Among 11 crystals with the wurtzite structure, which reaches a minimum optical phonon frequency of 43 cm⁻¹ to within 7 cm⁻¹? VASP 6.6.1 calculations with PBEsol, one candidate at a time, will tell. The table gives the known mean atomic mass of every candidate.

| candidate | mean atomic mass (u) |
|---|---|
| AlSb | 74.4 |
| GePb | 139.9 |
| AlN | 20.5 |
| AgCl | 71.7 |
| BP | 20.9 |
| InN | 64.4 |
| CuH | 32.3 |
| GaP | 50.3 |
| LiBr | 43.4 |
| AlP | 29.0 |
| InP | 72.9 |

Earlier results for crystals with the wurtzite structure show that those with a higher mean atomic mass mostly have a lower minimum optical phonon frequency. This guides the choice of candidates.

1. InN comes first and gives 84 cm⁻¹.
2. The result is above the target. We move to a higher mean atomic mass and take InP (72.9 u), which gives 52 cm⁻¹.
3. A straight line through the last two results gives a target mean atomic mass of about 75.3 u. AlSb, at 74.4 u, is the closest one left and yields 44 cm⁻¹.

This crystal is the one sought, and the search ends here.